# Crystals of space group P3m1 that contain nitrogen: looking for a chosen band gap

We look for a crystal with a band gap of 1.576 eV, give or take 0.100 eV, among 11 crystals of space group P3m1 that contain nitrogen. The band gap is computed for one candidate after another, with G0W0@PBEsol in VASP. The crystal structures used here had been relaxed beforehand with PBEsol. For every candidate, the mean atomic mass is known in advance. Here they are:

| candidate | mean atomic mass (u) |
|---|---|
| Al3InN4 | 31.47 |
| AlBN2 | 16.45 |
| ScIn2BN4 | 42.68 |
| ScBN2 | 20.95 |
| AlBPN | 20.69 |
| Al2GaInN4 | 36.82 |
| ScAlGaN3 | 30.61 |
| ScAlIn2N4 | 44.70 |
| ScInBN3 | 35.43 |
| Sc2AlGaN4 | 30.33 |
| Ga2InN3 | 49.38 |

Past results for crystals of space group P3m1 that contain nitrogen point the way: a higher mean atomic mass has mostly come with a smaller band gap, and the choice follows from that. Our first calculation is for Al3InN4 and gives 2.599 eV. The value lies above the target, and Al2GaInN4, whose mean atomic mass of 36.82 u is higher, is tried next. The result is 2.327 eV. The result is too high, so the next mean atomic mass should be higher. ScIn2BN4 has 42.68 u. It gives 1.256 eV. The search stops here without a match. Going by the results so far and the rule that guided the search, the crystal we are after should have a mean atomic mass between 36.82 u and 42.68 u, but none of the candidates not yet tried falls in that range. The closest result came from ScIn2BN4, at 1.256 eV. This took three runs in total.